## The effective hole mass of H4C9N2O (C2/m) as a function of pressure

My aim in this section is to find the pressure at which H4C9N2O (C2/m) attains an effective hole mass of 1.712 mₑ, to within 0.010 mₑ. The calculations were done with SG4, using VASP 6.6.1. The crystal structures used here had previously been relaxed with HSE06+D3. The available data are limited to the settings 0, 0.5, 1, 1.5 and 2 GPa.

At 0 GPa, the starting point, the result is 1.903 mₑ. I began at one end of the range of settings, and the result there was too high. All remaining candidates lie on the opposite side, so the second run uses 0.5 GPa. It gives 1.836 mₑ. A straight line through the last two runs reaches the target at about 1.43 GPa. The nearest available setting is 1.5 GPa, and there I obtain 1.741 mₑ. The straight line through the previous two results meets the target near 1.81 GPa. I chose 2 GPa as the closest setting and obtained 1.708 mₑ. This meets the target of 1.712 mₑ within the tolerance, which concludes the search.